# Finding the biaxial strain in the (010) plane that gives Sr2Hf2SiCl5 (Immm) the wanted mean nearest-neighbour distance

At which biaxial strain in the (010) plane does the mean nearest-neighbour distance of Sr2Hf2SiCl5 (Immm) reach 2.702 Å, within 0.001 Å? We answer this with MACE-MPA-0 calculations in MACE 0.3.16. We can run the calculations only at -0.5, 0, +0.5 and +1 %.

At 0 %, the first calculation yields 2.693 Å.

So far the result is too low. We know that stretching a crystal usually moves its atoms apart, so the next run uses +1 % and gives 2.702 Å.

That is within the tolerance, so no further runs are needed.